We look for the biaxial strain in the (100) plane at which the volume per atom of Ba2YCu5S6 (C2/m) reaches 20.88 Å³ within 0.03 Å³, and answer this with PBE calculations in VASP 6.6.1. Calculations are possible at -1.5, -0.75, 0, +0.75 and +1.5 % and at no intermediate or further settings.

Our first run uses 0 % and returns 20.57 Å³. The value so far is too low. Since stretching a crystal usually gives it more volume, the next run moves to +0.75 %, which gives 20.74 Å³. The last two runs, joined by a straight line, point to about +1.37 %. At +1.5 %, the nearest available setting, the result is 20.90 Å³. The value falls within the tolerance, and the search concludes here.